Setting the in-plane stress of ZnO (wurtzite) through the biaxial strain in the (11-20) plane

The biaxial strain in the (11-20) plane is sought at which the in-plane stress of ZnO (wurtzite) reaches 6.02 GPa, within 0.50 GPa. This is answered by calculations with PET-OMAD-S in UPET. Available settings: -3, -1.5, +1.5 and +3 %. No other settings can be run.

The starting point is -3 %. There, -4.81 GPa is found.
The present value is too low. The side to search is set by a known relation: more stretching needs more tensile stress. Accordingly +1.5 % is used. It yields 2.70 GPa.
A straight line through the last two results points to about +3.5 %. The closest available setting, +3 %, gives 5.69 GPa.
The result is close enough to 6.02 GPa, and the search is complete.